At what biaxial strain in the (11-20) plane does the mean nearest-neighbour distance of ZnSiN2 (R-3m) come to 1.955 Å? A result within 0.004 Å is accepted, and each run is made with PBEsol in Quantum ESPRESSO. It is assumed that runs are possible at -2, -1, 0, +1 and +2 % and at no other settings.

The search is begun at -2 %, where 1.944 Å is found. The next setting is fixed by the observation that stretching a crystal usually moves its atoms apart. As the present value is too low, the run is made at 0 %. It gives 1.984 Å.

A straight line through the last two runs reaches the target at about -1.4 %. The nearest available setting is -1 %, which gives 1.964 Å. The target of 1.955 Å cannot be met with the available settings. It falls between the results for the adjacent settings -2 % and -1 %, neither of which is close enough. The setting -1 % is the nearest, with 1.964 Å. By straight-line interpolation, the target would be reached at about -1.4 %.